**Searching crystals of space group Cmmm for a specified density of states near the Fermi level**

The task is to find which of 11 crystals of space group Cmmm has a density of states near the Fermi level of 0.63 states/eV per atom, within 0.02 states/eV per atom. The density of states near the Fermi level is calculated for one candidate at a time with r2SCAN in GPAW 26.7.0. Structural relaxation preceded the calculations and was carried out with PBE.

For each candidate, the mean atomic mass is known in advance. The values are as follows.

\begin{tabular}{lr}
\hline
candidate & mean atomic mass (u) \\
\hline
BaCaAl8 & 39.33 \\
TaW & 182.39 \\
TaAl & 103.97 \\
NbMo & 94.43 \\
TaV & 115.95 \\
TaNbO4 & 56.31 \\
TiNbGe2 & 71.51 \\
TaIrO4 & 72.86 \\
TaMo & 138.45 \\
HfWO4 & 71.05 \\
ZrTiSi2 & 48.82 \\
\hline
\end{tabular}

Earlier results for crystals of space group Cmmm show that those with a higher mean atomic mass mostly have a higher density of states near the Fermi level. This guides the choice of candidates.

1. The first calculation, for BaCaAl8, gives 0.23 states/eV per atom.
2. As the result lies below the target, TaIrO4 is chosen next for its higher mean atomic mass of 72.86 u. It yields 0.17 states/eV per atom.
3. The value for TaIrO4 runs counter to the rule of thumb and moves away from the target. Factors other than the mean atomic mass evidently contribute, and further candidates are examined. With the value too low, the next choice is TaV, whose mean atomic mass of 115.95 u is higher. The calculation gives 1.64 states/eV per atom.
4. A linear estimate from the last two results puts the target near a mean atomic mass of 86.34 u. The nearest remaining candidate is NbMo (94.43 u), which yields 0.62 states/eV per atom.

The value is within the tolerance of the target, so this is the crystal that was looked for, and four runs were needed.